Among 14 point defects in crystals that contain phosphorus, the one with a defect formation energy of 3.7 eV, within 0.1 eV, was sought. The defect formation energy was calculated for one candidate at a time at the LDA level with GPAW 26.7.0. The outward shift of the neighbours of each candidate, as known from earlier calculations, is listed in the following table.

| candidate | crystal structure | defect | mean outward shift of neighbours (Å) |
|---|---|---|---|
| Ga5As4P | R3m | Ga vacancy (site 4 of 5), cell of 29 atoms | −0.29 |
| In2AsP | P-4m2 | P vacancy, cell of 31 atoms | −0.28 |
| Al2AsP | P-4m2 | P vacancy, cell of 63 atoms | −0.19 |
| Ga2AsP | Cmm2 | As-on-P antisite (site 2 of 2), cell of 32 atoms | 0.06 |
| AlInAsP | Pmm2 | In vacancy, cell of 31 atoms | −0.31 |
| Ba2PCl | R-3m | P vacancy, cell of 27 atoms | 0.05 |
| Al3As2P | I-4m2 | P vacancy, cell of 29 atoms | −0.20 |
| Al4Ga2As3P3 | Pm | Al vacancy (site 2 of 4), cell of 23 atoms | −0.18 |
| K3P | P6_3/mmc | P vacancy, cell of 23 atoms | 0.14 |
| CdSiP2 | P3m1 | Cd-on-P antisite (next to 1 Cd and 3 Si), cell of 36 atoms | 0.18 |
| K5AuAsP | P6_3mc | As vacancy, cell of 31 atoms | −0.30 |
| InP | zinc blende | P-on-In antisite, cell of 32 atoms | −0.11 |
| GaP | zinc blende | P vacancy, cell of 31 atoms | −0.21 |
| GaBAsP | R3m | P vacancy, −1.2% biaxial strain in the (0001) plane, cell of 27 atoms | 0.17 |

Among point defects in crystals that contain phosphorus, a larger outward shift of the neighbours has been found in earlier results to go mostly with a lower defect formation energy, and the selection was guided accordingly.

The search was started with the P vacancy in Ba2PCl, giving 2.8 eV.

Since the value fell short of the target, the P-on-In antisite in InP, with a smaller outward shift of the neighbours of −0.11 Å, was calculated next, yielding 1.9 eV.

The result for the P-on-In antisite in InP moved away from the target, contrary to the rule of thumb, which indicates that the outward shift of the neighbours is not the only factor. The search was nevertheless continued. As the value was too low, the In vacancy in AlInAsP was taken next because of its smaller outward shift of the neighbours of −0.31 Å. A value of 3.8 eV was obtained.

Agreement within the tolerance was thereby obtained, and the search among the crystals was ended after three runs.